### Finding the strain along [100] under uniaxial stress that gives Pd4SiGe3 (I4mm) a target density

Which strain along [100] under uniaxial stress brings the density of Pd4SiGe3 (I4mm) to 9.071 g/cm³, within 0.006 g/cm³? PBE+rVV10L calculations in VASP give the answer. Settings are limited to -2.4, -1.6, -0.8 and 0 %.

First run at 0 %: 8.953 g/cm³.
Stretching a crystal usually lowers its density. With the current value too low, the next setting is -1.6 %, which yields 9.031 g/cm³.
A straight line through the two latest runs hits the target at about -2.42 %. At -2.4 %, the nearest available setting, the result is 9.070 g/cm³.
With 9.070 g/cm³ at -2.4 %, the target is reached after three runs.